The minimum direct gap as a criterion for choosing among crystals of space group I4/mmm that contain oxygen

There are 12 crystals of space group I4/mmm that contain oxygen to choose from. We look for one with a minimum direct gap of 2.08 eV, within 0.08 eV, calculating one candidate at a time with PBEsol in the unnamed plane-wave code.

Previous calculations supply the mean nearest-neighbour distance for all candidates. They are listed below.

| candidate | mean nearest-neighbour distance (Å) |
|---|---|
| BaO2 | 1.8602 |
| Ba2Zn3As2O2 | 2.4256 |
| Ba2SiO4 | 2.0653 |
| Sr2TiO4 | 2.0959 |
| KLiO | 2.0874 |
| Ca4P2O | 2.5038 |
| Li3SbO4 | 2.0110 |
| Sr3Al2O6 | 2.0288 |
| LiCuO | 1.8692 |
| Na2La2Ti3O10 | 1.9987 |
| Sr2ZnCu2S2O2 | 2.2916 |
| Ca2SiO4 | 1.9341 |

Among crystals of space group I4/mmm that contain oxygen, a larger mean nearest-neighbour distance has in earlier results mostly gone together with a smaller minimum direct gap. The search draws on this tendency. A first calculation for Sr3Al2O6 gives a minimum direct gap of 2.27 eV. The result exceeds the target. We therefore turn to Ba2SiO4, whose mean nearest-neighbour distance of 2.0653 Å is larger. Its value is 3.22 eV. The result for Ba2SiO4 moved away from the target, against the rule of thumb. The mean nearest-neighbour distance is evidently not all that counts. The search continues. Since the value is too high, the next candidate should have a larger mean nearest-neighbour distance. For Sr2ZnCu2S2O2 (2.2916 Å), the result is 1.14 eV. The value lies below the target. A smaller mean nearest-neighbour distance is called for, and Sr2TiO4, at 2.0959 Å, gives 2.14 eV. The tolerance is satisfied. The search ends with this crystal.